Which strain along [11-20] under uniaxial stress gives ZnSnO3 (R3c) a mean nearest-neighbour distance of 2.0000 Å, within 0.0006 Å? Runs with PBEsol in VASP settle it. Only -2, -1, 0, +1 and +2 % are available as settings for the runs.

At −1 %, the first result is 2.0045 Å.

The value so far is too high. Since stretching a crystal usually moves its atoms apart, the next setting is −2 %, which gives 2.0003 Å.

The result is close enough to 2.0000 Å, and the search ends here.